Adjusting biaxial strain in the (11-20) plane to reach a chosen density in AlBP2 (P3m1)

Goal for AlBP2 (P3m1): find the biaxial strain in the (11-20) plane that gives a density of 2.628 g/cm³, to within 0.004 g/cm³. Runs are done in Quantum ESPRESSO 7.5 at the PBEsol level. Calculations are limited to -1, -0.5, 0, +0.5 and +1 %.

Run 1, at −0.5 %, yields 2.648 g/cm³. Current value too high. As stretching a crystal usually lowers its density, +0.5 % is the setting to try now. It gives 2.608 g/cm³. Drawing a straight line through the two latest results points to roughly 0.00 %. At 0 %, the nearest setting, the value is 2.628 g/cm³. Target reached, and the search ends after three runs.